Tuning the density of MnGeN2 (P3m1) by biaxial strain in the (0001) plane

To find out which biaxial strain in the (0001) plane brought the density of MnGeN2 (P3m1) to 5.707 g/cm³ (within 0.020 g/cm³), I did a series of calculations in VASP 6.6.1 with PBE. The set of settings open to calculation was -2, -1, 0, +1 and +2 %, and nothing else.

My first run was at -1 %. It gave 5.806 g/cm³. The result so far was too high, and stretching a crystal usually lowers its density. That pointed to +1 % as the next setting, which gave 5.623 g/cm³.

The last two runs, joined by a straight line, pointed to about +0.1 %. The closest setting I could use was 0 %, and it gave 5.718 g/cm³. That was within the tolerance of the target, so the search stopped there.